The strain normal to the plane of MnFe2Ni9 (P4/mmm) as a function of biaxial strain in the (001) plane

For MnFe2Ni9 (P4/mmm), the strain normal to the plane depends on the biaxial strain in the (001) plane. We look for the setting that gives 0.53 %, within 0.10 %, using MEAM in LAMMPS. The available settings are limited to -1, -0.5, +0.5 and +1 %. Other settings cannot be computed.

A first calculation at -1 % gives 1.04 %. Here the result is too high. Since a crystal that is stretched in a plane usually gets thinner across it, we can tell where to look rather than guess. The next run uses -0.5 %, and it yields 0.52 %. That is close enough to 0.53 %, and we can stop here.